## Selecting from films with (111) faces by electron affinity

Which of 11 films with (111) faces has an electron affinity within 0.2 eV of 3.8 eV? Candidates are calculated one by one with PBE in Quantum ESPRESSO 7.5.

The band gap of each candidate is known from earlier calculations and is listed below.

| candidate | crystal structure | film | band gap (eV) |
|---|---|---|---|
| MgTe2(111) | Pa-3 | 12.3 Å | 0.72 |
| Si(111) | diamond | 15.8 Å, H-capped | 0.92 |
| Sr3H4Cl2(111) | – | 10 Å, Cl at the surface | 2.14 |
| Si4Cl(111) | – | 13 Å, H-capped, Cl at the surface | 0.88 |
| BaF2(111) | fluorite | 18.0 Å | 6.11 |
| K2PtCl6(111) | Fm-3m | 17.3 Å | 1.88 |
| Cd3H2F4(111) | – | 10 Å, H at the surface | 2.18 |
| Sr3H4Br2(111) | – | 10 Å, Br at the surface | 2.08 |
| Li2O(111) | antifluorite | 21.4 Å | 2.97 |
| Cd3Cl2F4(111) | – | 10 Å, Cl at the surface | 2.83 |
| PbF2(111) | fluorite | 10.4 Å | 4.26 |

The candidates are films with (111) faces. For such films with (111) faces, earlier results link a larger band gap with a smaller electron affinity in most cases. The choice relies on this link.

1. The first calculation, for BaF2(111), yields an electron affinity of 1.1 eV.
2. The value falls short of the target, so the search moves to a smaller band gap. Li2O(111), at 2.97 eV, gives 1.0 eV.
3. The rule of thumb fails for Li2O(111), whose result lies further from the target. The band gap is thus not decisive on its own, and further candidates are calculated. Since the value is below the target, a crystal with a smaller band gap is chosen next. This is MgTe2(111) (0.72 eV), which gives 4.9 eV.
4. Fitting a straight line to the last two points gives a target band gap near 1.35 eV. Si(111), with 0.92 eV, is the nearest candidate left and gives 3.8 eV.

This crystal is the one that was looked for, and the search ends here.